At what pressure does the volume per atom of Zr2TiVSi4 (Pmmm) come to 15.780 Å³, within 0.060 Å³? I answered this with PBE calculations in GPAW. In practice, runs were possible at the following settings and no others: 0, 2.5, 5 and 7.5 GPa.

The search began with a run at 0 GPa, giving 15.952 Å³. It is known that pressure lowers the volume per atom. As the result up to this point was too high, this pointed towards 5 GPa, which gave 15.370 Å³. A linear estimate from the last two runs puts the target at roughly 1.5 GPa, so the next run was at 2.5 GPa, the closest setting available. It gives 15.647 Å³. No setting gave a result within the tolerance. The target of 15.780 Å³ lies between the results for 0 GPa and 2.5 GPa, which are neighbouring settings, but neither is close enough. The nearer of the two is 2.5 GPa, with 15.647 Å³, and a straight line between the two results reaches the target at about 1.4 GPa.